Finding the biaxial strain in the (001) plane at which W2MoSi6 (C222) reaches a wanted volume per atom

This search targets a volume per atom of 13.984 Å³ (within 0.030 Å³) for W2MoSi6 (C222), varying the biaxial strain in the (001) plane. All runs use PBE in VASP. Runs can be performed at 0, +1, +2 and +3 %, but not at any intermediate setting.

Starting at +3 %, we obtain 14.158 Å³. Because stretching a crystal usually gives it more volume, a value that is too high points toward +2 %. That run gives 13.966 Å³.

This lies within the tolerance, which completes the search. To hit 13.984 Å³ exactly, interpolation suggests a setting of about +2.09 %.